# Search over biaxial strain in the (100) plane for a set minimum direct gap in HfSnO4 (Pmma)

Calculations with PBEsol, run in SIESTA, are used to find the biaxial strain in the (100) plane at which HfSnO4 (Pmma) has a minimum direct gap of 3.209 eV to within 0.020 eV. The available settings are limited to -4.5, -3, -1.5 and 0 %.

First run: 2.841 eV at 0 %. An extreme setting was tried first and gave too low a value. The remaining options all lie on one side, so −1.5 % comes next: 3.042 eV. From the last two runs, a linear estimate places the target at roughly −2.7 %. The run at −3 %, the nearest setting, yields 3.205 eV. That meets the target of 3.209 eV within the tolerance, and the search stops after three runs.